The question considered here is at which biaxial strain in the (001) plane the density of SnO2 (rutile) reaches 6.801 g/cm³, to within 0.007 g/cm³. It is answered by calculations with LDA in SIESTA. The available settings are restricted to 0, +0.5, +1 and +1.5 %, and no intermediate values can be computed.

The first run, at +1 %, gives 6.756 g/cm³.

The next run uses +0.5 % and gives 6.800 g/cm³. This setting was chosen because the value so far was too low, and stretching a crystal usually lowers its density.

This value lies within the tolerance, so no further runs are needed.